Calculations with Quantum ESPRESSO 7.5 at the PBEsol level are employed to determine the strain along [0001] under uniaxial stress at which the Poisson's ratio of ZnBeTeSe (R3m) equals 0.2635 within 0.0010. Calculations are available only at 0, +1, +2 and +3 %, so the answer has to be drawn from these settings.

The opening run is made at +2 % and returns 0.2610.

Being too low, the value calls for a second run to find the direction, and at +3 % this yields 0.2549.

Since the last step led away from the target, the calculation is placed on the other side at +1 % and returns 0.2658.

No available setting satisfies the target of 0.2635. The results for the adjacent settings +1 % and +2 % lie on either side of it without coming within the tolerance, and the nearer of them, +1 %, gives 0.2658. Interpolating linearly between the two suggests that the target would be reached at about +1.5 %.

Taken together, these calculations are summarized below in the order in which they were made.

| strain (%) | Poisson's ratio |
|---|---|
| 2 | 0.2610 |
| 3 | 0.2549 |
| 1 | 0.2658 |